Which of the sheets that contain iodine has the wanted band gap

Which of 13 sheets that contain iodine has a band gap of 2.3 eV, within 0.1 eV? The band gap is calculated for one candidate at a time, with PBEsol in GPAW. Earlier calculations report the mean nearest-neighbour distance for all candidates. The values are collected in the following table.

| candidate | mean nearest-neighbour distance (Å) |
|---|---|
| Fe2AsI | 2.48 |
| Y4C4I3Br | 2.22 |
| CdGeI4 | 2.98 |
| ZnGeI4 | 2.86 |
| ZnSnI4Br2 | 2.72 |
| BaIBr | 3.28 |
| ZrHfP2ICl | 2.60 |
| RhIr3As4I4 | 2.54 |
| CrI3 | 2.69 |
| BiSbI6 | 3.02 |
| Na2ReIBr5 | 2.62 |
| La2C2IBr | 2.31 |
| In2PICl2 | 2.64 |

For sheets that contain iodine, earlier results link the mean nearest-neighbour distance and the band gap. A larger mean nearest-neighbour distance mostly means a larger band gap. The choice of candidates follows this rule.

1. First, ZnGeI4 is calculated. The result is 1.6 eV.
2. The result is below the target. The next choice is BiSbI6, with a larger mean nearest-neighbour distance of 3.02 Å. It gives 2.3 eV.

The result is close enough to the target of 2.3 eV. This crystal is the answer, found after two runs.